Using PBE in Quantum ESPRESSO, we search for the strain along [001] under uniaxial stress at which the uniaxial stress of Ag (fcc) equals -0.4 GPa within 0.1 GPa. Keep in mind that runs exist for -2, -1, +1 and +2 % only.

We start at +2 % and get 0.9 GPa. The current value is too high. We know that more stretching needs more tensile stress. That points to +1 % as the next setting, and it gives 0.3 GPa. A linear estimate based on the last two runs points to about -0.2 %. We take the nearest available setting, -1 %, which gives -0.4 GPa. We are within the tolerance now, so the search stops here after three runs.